For RbKAu2 (Heusler), the pressure giving a lattice parameter a of 7.70 Å (within 0.02 Å) is determined by a series of optB88-vdW runs in SIESTA 5.4.2. Calculations are available for 0, 1, 2, 3 and 4 GPa only.

At 0 GPa, the first run yields 7.89 Å.

So far the value is too high. 1 GPa is tried next, since pressure usually shortens the lattice parameters. It gives 7.78 Å.

The target is estimated at about 1.7 GPa by a straight line through the last two points. A run at 2 GPa, the nearest available setting, gives 7.71 Å.

The target is thus met within the tolerance after three runs.